For ZnTe (zinc blende), where does the Grüneisen parameter hit 0.35, to within 0.02, as we vary the share of Zn replaced by Mg? We find out with PBEsol in VASP. What we have to work with is a fixed set of settings, namely 0, 25, 50, 75 and 100 %.

We start at 75 %, which gives 0.48. That's above the target. Since one run can't tell us the direction, we add a run at 100 %, which gives 0.36. That is close enough, and with two runs made the search is finished.